# Screening crystals that contain potassium for a chosen value of the minimum direct gap

This section seeks, among 9 crystals that contain potassium, one whose minimum direct gap is 2.540 eV within 0.100 eV. Each candidate is calculated in turn with PW91 in GPAW.

Each candidate's mean atomic mass is known in advance, as the following table shows.

```
candidate	structure	mean atomic mass (u)
K2Se	antifluorite	52.39
K5AgS3	P-62m	44.39
K4SnS4	P-43m	44.82
K5AgTe3	P-62m	76.24
K2S	antifluorite	36.75
KScO2	R-3m	29.01
K4SnTe4	P-43m	87.28
KI	CsCl type	83.00
K2Te	antifluorite	68.60
```

As earlier results for crystals that contain potassium show, those with a higher mean atomic mass tend to have a smaller minimum direct gap, which serves as a guide in choosing candidates.

The first candidate is K2Se, with a minimum direct gap of 2.262 eV. Next comes K5AgS3, chosen for its lower mean atomic mass of 44.39 u because the last result was too low, and it yields 1.254 eV. With K5AgS3, the result departs from the target rather than approaching it, so mean atomic mass does not account for everything. The search proceeds. Since the value is too low, a crystal with a lower mean atomic mass is chosen next. This is KScO2, with 29.01 u, and it gives 4.152 eV. From a straight line through the last two points, a mean atomic mass of about 37.57 u should meet the target. The nearest candidate left is K2S, at 36.75 u, giving 2.559 eV. Here the tolerance is met, and this crystal is the one that was looked for.